The search covers 11 crystals of three elements and seeks a longitudinal speed of sound of 6.589 km/s, within 0.200 km/s, using PBEsol in Quantum ESPRESSO for one candidate after another.

Earlier calculations give the volume per atom of each candidate, as the following table lists.

```
candidate  structure  volume per atom (Å³)
K3LiF4         Pm-3m                  16.9
GaAlAs2         P3m1                  22.8
Cr3AlN         Pm-3m                  10.8
Al3As2P         Imm2                  22.0
TiSi3C4         Amm2                  11.0
GaInSb2        P-4m2                  31.4
Ni3IrSi8       Pm-3m                  13.5
Hf3NbC4        Pm-3m                  11.9
Cs4ICl3        Im-3m                  37.3
Zr2PC           R-3m                  15.2
ScAl3N4           Cm                  11.3
```

The search relies on a trend from earlier results for crystals of three elements: where the volume per atom is larger, the longitudinal speed of sound is mostly lower.

Cr3AlN comes first and gives 8.291 km/s. That is too high, so the next candidate has a larger volume per atom: K3LiF4, with a volume per atom of 16.9 Å³. It gives 5.130 km/s. By a linear estimate, the target corresponds to a volume per atom of about 14.1 Å³. Of the candidates left, Ni3IrSi8 with 13.5 Å³ comes closest and returns 6.592 km/s. This crystal meets the target of 6.589 km/s, so no further candidate follows.